Search among crystals that contain vanadium for a target shear modulus

Among 10 crystals that contain vanadium, a shear modulus of 67.1 GPa (tolerance 3.0 GPa) is sought. Each candidate is calculated in turn with MACE-MPA-0 using MACE 0.3.16. Candidates and their formation energy, from prior calculations:

```
candidate        formation energy (eV/atom)
Ti4V4CN7 (Amm2)                      −1.338
V7Ru (Im-3m)                         −0.173
NbV4N5 (R-3m)                        −1.016
Ti2V2CN (Pm)                         −0.878
Zr2VCN2 (Imm2)                       −1.210
V4AlGaB4 (Cmmm)                      −0.617
Ta2VAl9 (Fmmm)                       −0.308
V6NiSi (P-4m2)                       −0.307
VNiPt (P4/mmm)                        0.189
HfTiVN3 (P3m1)                       −1.535
```

Trend from earlier results, limited to crystals that contain vanadium: higher formation energy, mostly lower shear modulus. Candidates are picked accordingly. First calculated: Ta2VAl9, at 101.1 GPa. The result exceeds the target. Next is a crystal with a higher formation energy, V7Ru (−0.173 eV/atom), which gives 65.1 GPa. It matches the target of 67.1 GPa. Search complete after two runs.